In this exercise, the thickness of a film with (110) faces is varied until the surface energy of GaCo (CsCl type) equals 1.438 J/m² within 0.005 J/m². The values are calculated with PBE using CP2K. Runs may be carried out at 6.1, 8.2, 10.2 and 12.2 Å, and at no other settings.

A first calculation at 12.2 Å gives a value of 1.386 J/m².

The first run was placed at one end of the range of settings, and its result came out too low. Only settings on one side are left to try, so the search moves to 8.2 Å, which gives 1.441 J/m².

The result therefore meets the target within the tolerance. In total, two runs were needed.